**Selection of a crystal with a prescribed band gap from crystals of space group Cm**

The aim is to identify, among 14 crystals of space group Cm, a crystal whose band gap is 4.576 eV to within 0.100 eV. Candidates are calculated one after another with HSE06 using VASP 6.6.1. Prior to these calculations, all structures had been relaxed using PBE+D3(BJ). Listed below is the mean atomic mass of each candidate, which is known beforehand.

| candidate | mean atomic mass (u) |
|---|---|
| ScSbTe2Se | 100.2 |
| WMo3S8 | 60.7 |
| Cd2SbPTe6 | 114.3 |
| AlCuBr2Cl2 | 53.5 |
| AlAuBr2Cl2 | 75.8 |
| W3MoSe2S6 | 83.1 |
| Bi2Sb2Te3S3 | 114.0 |
| AlAgBr2Cl2 | 60.9 |
| ScBi2SbTe6 | 135.0 |
| LiAlBr2Cl2 | 44.1 |
| Bi3SbTe6 | 151.4 |
| WMoS4 | 68.0 |
| BiSbTe2Se | 133.0 |
| W3SeS5 | 87.9 |

Among crystals of space group Cm, a higher mean atomic mass has mostly gone with a smaller band gap in earlier results, and the search uses this as a guide.

The search starts with ScSbTe2Se, which gives 0.709 eV.

Since the result is below target, AlCuBr2Cl2 is chosen for its lower mean atomic mass of 53.5 u. It gives 3.156 eV.

Too low, so the search moves to a lower mean atomic mass. LiAlBr2Cl2, with 44.1 u, gives 4.520 eV.

The result is close enough to 4.576 eV, so this is the crystal that was looked for. The search took three runs.